Calculations with PBEsol in GPAW are used to determine the pressure at which AlIn5P6 (P-4m2) has a volume per atom of 23.5 Å³, to within 0.1 Å³. No settings other than 0, 1.5, 3 and 6 GPa were considered in the runs.

A first calculation at 1.5 GPa gives a value of 23.9 Å³.

The current value is too high, and the physics offers a clear guide here: pressure lowers the volume per atom. Following this, the search turns to 6 GPa, where the value is 22.7 Å³.

From a linear estimate based on the last two runs, the target should lie near 3.0 GPa. A run at the nearest available setting, 3 GPa, gives 23.5 Å³.

That result is close enough to the target, so no further runs are needed. In total the search took three runs.

All runs mentioned in this section appear in the table below, listed chronologically.

| pressure (GPa) | volume per atom (Å³) |
|---|---|
| 1.5 | 23.9 |
| 6 | 22.7 |
| 3 | 23.5 |